### A crystal with a chosen ionisation energy among films that contain zinc

This entry searches 9 films that contain zinc for an ionisation energy of 4.8 eV within 0.1 eV, calculating one candidate at a time by PBE in GPAW. The structures used here had been relaxed beforehand with PBEsol, not with the method of the calculations themselves. For each candidate, the table gives its band gap from earlier calculations.

| candidate | crystal structure | film | band gap (eV) |
|---|---|---|---|
| CdZnS2(11-20) | R3m | 3.9 Å | 2.6 |
| MgZnO2(11-20) | P3m1 | 4.9 Å | 2.3 |
| LiZnN(110) | half-Heusler | 10.3 Å | 0.6 |
| Zn2Cd2S3O(11-20) | – | 8 Å, O at the surface | 1.8 |
| Zn2TeS(11-20) | R3m | 8.1 Å | 2.0 |
| Zn5SeS4(010) | Cm | 7.7 Å | 2.5 |
| Zn2SeS(11-20) | R3m | 3.9 Å | 2.9 |
| ZnHgSeS(11-20) | P3m1 | 6.0 Å | 1.7 |
| Zn2PI(11-20) | R3m | 4.0 Å | 2.7 |

In earlier results for films that contain zinc, crystals with a larger band gap mostly had a higher ionisation energy. I rely on this when picking the next candidate. A first calculation, for Zn2PI(11-20), gives an ionisation energy of 5.9 eV. That is too high, so I turn to a crystal with a smaller band gap: ZnHgSeS(11-20), whose band gap is 1.7 eV. It gives 5.7 eV. Too high. I therefore pick LiZnN(110), whose band gap is smaller at 0.6 eV, and obtain 3.7 eV. The search ends without a match. From the results so far and the rule that guided the search, the wanted crystal should have a band gap between 0.6 eV and 1.7 eV, but none of the untried candidates falls in that range. The closest result was that of ZnHgSeS(11-20), at 5.7 eV.